**On the biaxial strain in the (100) plane required for a given mean nearest-neighbour distance of Au3Pd (C2/m)**

This section seeks the biaxial strain in the (100) plane that brings the mean nearest-neighbour distance of Au3Pd (C2/m) to 2.8631 Å within 0.0004 Å, using a series of SevenNet-l3i5 calculations in SevenNet 0.13.0. The set of settings at which calculations were possible is limited to 0, +0.8, +1.6 and +2.4 %.

A first run is made at 0 %, giving 2.8643 Å. A value that is too high at an extreme setting leaves only one direction open. Accordingly, +1.6 % was examined next, and it gave 2.8531 Å.

Between 0 % and +1.6 % the value passes through the target. A calculation at +0.8 %, inside this range, gives 2.8632 Å. The result is therefore within the tolerance, and the search concludes.